### Ti8Mo4CN3 (P-3m1): setting the lattice parameter a by pressure

At which pressure does the lattice parameter a of Ti8Mo4CN3 (P-3m1) reach 2.8357 Å, within 0.0030 Å? We answer this with PBEsol calculations in the unnamed code. Runs are only possible at the settings 0, 4, 8, 12 and 16 GPa.

We start at 0 GPa and obtain 2.8961 Å. So far the result is too high. It is known that pressure usually shortens the lattice parameters, so 8 GPa is the next setting to try. It gives 2.8641 Å. The last two runs, joined by a straight line, point to about 15.1 GPa. The closest setting we can use is 16 GPa, giving 2.8365 Å. The result lies within the tolerance, and the search ends after three runs.